### Control of minimum direct gap in BN (P6_3/mmc) by biaxial strain in the (0001) plane

Problem: determine the biaxial strain in the (0001) plane that gives BN (P6_3/mmc) a minimum direct gap of 3.47 eV ± 0.01 eV. Method: LDA (VWN), as run in FLEUR MaX-R8.1. The crystal structures were relaxed beforehand with rev-vdW-DF2. The setting can take only the values -1.5, -1, -0.5 and 0 %, and each run uses one of these.

The search starts at 0 %. The result there is 3.40 eV. An extreme setting was used first, and the value it produced is below the target. Because no setting lies further out, the search proceeds inward to -1 %, which gives 3.47 eV. This is within the tolerance, so the search ends.